To find an electron affinity of 2.3 eV, within 0.1 eV, among 11 films that contain bromine, we calculate the electron affinity of single candidates in turn, with PBEsol in GPAW 26.7.0.

For each candidate, the table lists the mean nearest-neighbour distance from earlier calculations.

```
candidate        crystal structure                               film  mean nearest-neighbour distance (Å)
K5Br2Cl3(100)                 Immm                              6.7 Å                                3.088
Na2BrCl(110)                P4/mmm                             11.5 Å                                2.830
YTlBr4(010)                   Cmmm                             10.5 Å                                2.846
Cs2BrCl(11-20)                R-3m                              5.0 Å                                3.285
Si3Br(0001)                      –  10 Å, H-capped, Br at the surface                                2.288
KBrO4(001)                  I4_1/a                             13.0 Å                                1.847
CsRbSiI5Br(010)               Imm2                             15.9 Å                                2.865
NaBr(110)                rock salt                             12.5 Å                                2.893
Ge3Br(111)                       –  10 Å, H-capped, Br at the surface                                2.386
BaBr2(001)                    Pnma                             19.7 Å                                3.212
CuAgBr2(11-20)                 R3m                              8.1 Å                                2.445
```

For films that contain bromine, earlier results suggest that mean nearest-neighbour distance and electron affinity mostly move in opposite directions. A candidate with a larger mean nearest-neighbour distance is therefore likely to have a smaller electron affinity, and we choose accordingly.

1. We begin with Cs2BrCl(11-20), for which the calculation gives 1.3 eV.
2. The value lies below the target. Moving to a smaller mean nearest-neighbour distance, we calculate K5Br2Cl3(100), whose mean nearest-neighbour distance is 3.088 Å, and get 1.6 eV.
3. We fall short of the target, so the next candidate is NaBr(110), with a smaller mean nearest-neighbour distance of 2.893 Å. Its result is 2.3 eV.

This value is within the tolerance, so this crystal is the one we wanted.